Goal: find the strain along [110] under uniaxial stress at which ZrSiO4 (I4_1/amd) has a maximum zone-centre phonon frequency without LO shift of 1015 cm⁻¹ within 1 cm⁻¹, using r2SCAN calculations in the unnamed code. Sampling is restricted to -4.5, -3, -1.5 and 0 %, with nothing in between.

Starting at 0 % yields 1012 cm⁻¹. Starting from an extreme setting gave a value that was too low. That leaves settings on one side only, and -3 % comes next, with a result of 1018 cm⁻¹. By a linear estimate, the target lies at about -1.5 %. Running at the nearest setting, -1.5 %, yields 1015 cm⁻¹. The target of 1015 cm⁻¹ is met within the tolerance, and the search is complete after three runs.